Which pressure gives KCl (rock salt) a minimum direct gap of 7.943 eV? We accept results within 0.050 eV. The calculations use GPAW with PBE0@PBE. Before these calculations, all structures had been relaxed with PBEsol. Only a fixed set of settings can be used. These are 0, 2, 4 and 8 GPa.

Our first calculation is at 0 GPa. It yields 7.325 eV.

The first setting lies at the end of the range. Its value is too low. So the search continues on the one side that is left, with 4 GPa. This gives 7.923 eV.

This meets the target. The search is over after two runs.